# The Debye temperature across crystals that contain arsenic and the search for a target value

We ask which of 13 crystals that contain arsenic has a Debye temperature of 273.2 K, within 9.0 K, and calculate the Debye temperature one candidate at a time with PBE in GPAW. The following table collects the mean nearest-neighbour distance of the candidates, taken from earlier calculations.

```
candidate	mean nearest-neighbour distance (Å)
GaAlAs2 (P-4m2)	2.4865
AlIn2As3 (I-4m2)	2.5831
BaCuRuAs2 (I-4m2)	2.6577
AlGa5As6 (Cm)	2.4909
MoSiAs (P4/nmm)	2.5737
K2Ca2BiAs (P4mm)	3.2018
B3SbAs2 (Imm2)	2.1107
GaB2SbAs2 (P3m1)	2.2237
K2Ca2AsP (P4mm)	3.0378
Al3Ga3Bi2SbAs3 (Cm)	2.5643
InAs (Pa-3)	2.6465
AlIn2As2P (P3m1)	2.5345
AlGaInAs3 (P3m1)	2.5207
```

The choice follows a trend in earlier results for crystals that contain arsenic: a larger mean nearest-neighbour distance usually comes with a lower Debye temperature.

The search starts with InAs and yields 230.8 K. The result falls short of the target. We therefore pick AlIn2As2P, whose mean nearest-neighbour distance is smaller at 2.5345 Å, and obtain 293.1 K. From a linear estimate, the target lies at a mean nearest-neighbour distance of about 2.5703 Å. Among the candidates left, MoSiAs is closest with 2.5737 Å, giving 456.2 K. MoSiAs breaks the rule of thumb, since its result moves away from the target. Other factors besides the mean nearest-neighbour distance matter, so the search continues. Since the value lies above the target, we choose a larger mean nearest-neighbour distance and calculate AlIn2As3 (2.5831 Å), which gives 271.1 K. That matches the target of 273.2 K, and the search stops after four runs.